Setting the strain along [100] under uniaxial stress for a given band gap of Sr2Li2TeC (Pmn2_1)

For Sr2Li2TeC (Pmn2_1), the strain along [100] under uniaxial stress is to be found at which the band gap comes to 0.466 eV, with a tolerance of 0.009 eV. The runs are done with PBEsol in GPAW 26.7.0. Runs may be carried out at -1.6, -0.8, 0, +0.8 and +1.6 %, and at no other settings.

A first run at 0 % gives 0.591 eV. This is too high, and with one run it is not yet known which way to go. A second run is made at −0.8 %, giving 0.529 eV. The last two runs are joined by a straight line, which meets the target at about −1.61 %. The nearest setting, −1.6 %, gives 0.467 eV. This result is accepted, as it falls within the tolerance of the target. The search required three runs.